Among 12 films with (11-20) faces, one with an ionisation energy of 7.968 eV (tolerance 0.100 eV) is sought. Each candidate is calculated separately, HSE06@PBE in GPAW. Before the calculations, each structure was relaxed using r2SCAN.

The table lists the band gap of each candidate, taken from earlier calculations.

| candidate | crystal structure | film | band gap (eV) |
|---|---|---|---|
| AlGaAsP(11-20) | P3m1 | 3.9 Å | 2.7 |
| MgGeN2(11-20) | R3m | 9.6 Å | 1.9 |
| AlInAs2(11-20) | R3m | 4.2 Å | 2.4 |
| CdPbSeS(11-20) | R3m | 6.1 Å | 2.2 |
| BaMgC2O6(11-20) | R-3m | 10.1 Å | 5.9 |
| CaBe2As2(11-20) | P-3m1 | 5.8 Å | 1.4 |
| CsLuS2(11-20) | R-3m | 5.9 Å | 2.8 |
| MgCdTe2(11-20) | P3m1 | 6.9 Å | 2.9 |
| AlGa2As3(11-20) | P3m1 | 10.0 Å | 1.4 |
| MgSe(11-20) | wurtzite | 6.3 Å | 3.7 |
| Ge2SnTe2Se(11-20) | P3m1 | 6.3 Å | 1.1 |
| KClO3(11-20) | R3m | 5.7 Å | 6.8 |

Earlier results for films with (11-20) faces show that those with a larger band gap mostly have a higher ionisation energy. This guides the choice of the next candidate.

1. The first candidate is AlGa2As3(11-20). Its ionisation energy comes out as 5.462 eV.
2. To bring the value up, BaMgC2O6(11-20) is chosen for its larger band gap (5.9 eV). Result: 7.939 eV.

That is within the tolerance around the target of 7.968 eV, so this crystal is the answer. The search took two runs.